Finding a target effective hole mass among crystals that contain germanium

I looked among 14 crystals that contain germanium for an effective hole mass of 1.9 mₑ, within 0.1 mₑ. The effective hole mass was calculated for one candidate after another, with PBEsol in CP2K. For the structures I relied on a prior relaxation with PBE.

The table below lists the band gap of each candidate, taken from earlier calculations.

| candidate | band gap (eV) |
|---|---|
| Li2GeSe3 (Cc) | 1.485 |
| Li2GeSeS2 (Cc) | 1.807 |
| SiGe (C2/m) | 0.404 |
| HfGeO4 (I4_1md) | 1.696 |
| SiGeSn2O8 (C2/m) | 0.902 |
| Si13Ge3 (Cm) | 0.576 |
| Si3Ge2SnN8 (Pm) | 2.369 |
| Si5GeN8 (Pm) | 3.896 |
| Mg2SiGeO6 (R3) | 4.216 |
| HfSi4GeN8 (Pm) | 2.587 |
| HfSi2GeO8 (Pm) | 1.884 |
| ZrHfTiGeO8 (I-4) | 3.166 |
| Mg2GeSnO6 (R3) | 2.828 |
| SiGe5N8 (F-43m) | 1.783 |

Among crystals that contain germanium, earlier results show that those with a larger band gap mostly have a larger effective hole mass. I used this to guide the choice.

I started with Li2GeSeS2, which gives 1.3 mₑ.

Since the result is too low, the next candidate has a larger band gap. I chose Mg2GeSnO6 (2.828 eV), which gives 2.0 mₑ.

This is the crystal sought, with a value that matches 1.9 mₑ within the tolerance.